### Finding the biaxial strain in the (0001) plane that gives SnPbO2 (R3m) a set density

Using UPET with PET-MAD-S 1.6, we change the biaxial strain in the (0001) plane for SnPbO2 (R3m) until its density lies within 0.030 g/cm³ of 7.892 g/cm³. Runs can be done only at -3, -1.5, 0, +1.5 and +3 %.

We start at +3 % and obtain 7.775 g/cm³. The current result is too low. Because stretching a crystal usually lowers its density, the step goes to +1.5 %. It gives 7.874 g/cm³. The result is close enough to 7.892 g/cm³, and the search ends here.